### Which of the crystals of two elements has the Debye temperature I am after

I want to find which of 12 crystals of two elements has a Debye temperature of 425 K, within 20 K. I calculate the Debye temperature for one candidate at a time with SG4 in VASP 6.6.1.

The mean atomic mass is already known for every candidate and is listed below.

| candidate | structure | mean atomic mass (u) |
|---|---|---|
| SnO2 | rutile | 50 |
| InAs | zinc blende | 95 |
| W3Mo | Fm-3m | 162 |
| ReO3 | ReO3 type | 59 |
| SnO2 | I4_1/amd | 50 |
| SnO2 | Pbca | 50 |
| TeO3 | R-3c | 44 |
| InSb | zinc blende | 118 |
| Be2C | antifluorite | 10 |
| Mg2C | antifluorite | 20 |
| WMo | CsCl type | 140 |
| HgSe | zinc blende | 140 |

For crystals of two elements, earlier results suggest that when the mean atomic mass is higher, the Debye temperature is mostly lower. That guides my next pick.

1. Candidate 1 is Be2C. Result: 1690 K.
2. The result is above the target, so I picked W3Mo, with a higher mean atomic mass of 162 u. Result: 395 K.
3. That falls short, so I went to a lower mean atomic mass with WMo (140 u): 415 K.

That matches 425 K within tolerance, so I have my crystal.